This section searches 10 films with (11-20) faces for a crystal with an ionisation energy of 4.71 eV, allowing a deviation of 0.06 eV. Calculations with r2SCAN in the unnamed plane-wave code are carried out for one candidate after another.

Values of the band gap for the candidates are known from earlier calculations and are collected below.

```
candidate         crystal structure              film  band gap (eV)
SrCaCu2P2(11-20)              P-3m1             6.0 Å           0.71
MgO(11-20)                 wurtzite             6.6 Å           3.71
Pb5Te3Se2(11-20)               R-3m             6.7 Å           0.32
GaInSbAs(11-20)                 R3m             6.6 Å           0.37
K2PtC2(11-20)                 P-3m1             7.6 Å           0.47
Y3In2N5(11-20)                 R-3m             3.4 Å           0.85
NaSnP(11-20)                 P6_3mc             3.9 Å           0.97
Si3Ge(11-20)                    R3m  11.6 Å, H-capped           1.15
Hf2CN4(11-20)                 P-3m1             3.5 Å           1.91
NaAlO2(11-20)                  R-3m             7.2 Å           3.53
```

In earlier results for films with (11-20) faces, those with a larger band gap mostly had a higher ionisation energy. The search relies on this trend when choosing candidates.

The calculation for K2PtC2(11-20), the first candidate, gives 2.61 eV. Because the last result is too low, the search moves to a crystal with a larger band gap, namely NaAlO2(11-20) (3.53 eV). The result is 5.09 eV. Since the result is above the target, a crystal with a smaller band gap is chosen next. This is Hf2CN4(11-20), whose band gap is 1.91 eV, and its result is 4.98 eV. The result lies above the target, so the search turns to Si3Ge(11-20), whose band gap of 1.15 eV is smaller. Its calculated value is 4.70 eV. That result is within the tolerance, so this is the crystal that was sought.